### The effective hole mass of crystals that contain silicon and the choice of a suitable crystal

Using PBE in VASP, the effective hole mass is calculated for one candidate after another, in order to find which of 11 crystals that contain silicon reaches 0.8 mₑ within 0.1 mₑ. Prior to the calculations, each crystal structure had been relaxed with PBEsol.

For each candidate, the band gap has already been calculated. The values are as follows.

```
candidate	band gap (eV)
HfSi2GeO8 (I-4m2)	1.64
Zr2HfSiO8 (Pm)	2.83
Si3SnO8 (R3m)	3.18
Si3Ge7 (Imm2)	0.51
HfSiGe2O8 (Pm)	1.88
HfTiSiSnO8 (I-4m2)	2.65
SnSiO4 (C2/m)	2.24
Si2N2O (Cmc2_1)	5.04
SiGeSn2O8 (Pmmm)	1.17
Zn2SiSnO6 (R3)	2.42
HfSiC2 (P3m1)	0.78
```

Earlier results for crystals that contain silicon show that those with a larger band gap mostly have a larger effective hole mass. This guides the choice of candidates.

The search begins with SiGeSn2O8. Its effective hole mass is calculated to be 1.7 mₑ. As the value exceeds the target, the next candidate should have a smaller band gap. This is Si3Ge7, at 0.51 eV, which gives 0.1 mₑ. The last two results, joined by a straight line, point to a band gap of about 0.80 eV. The nearest candidate left is HfSiC2 (0.78 eV), which gives 0.8 mₑ. This lies within the tolerance, and the crystal is accordingly the one sought.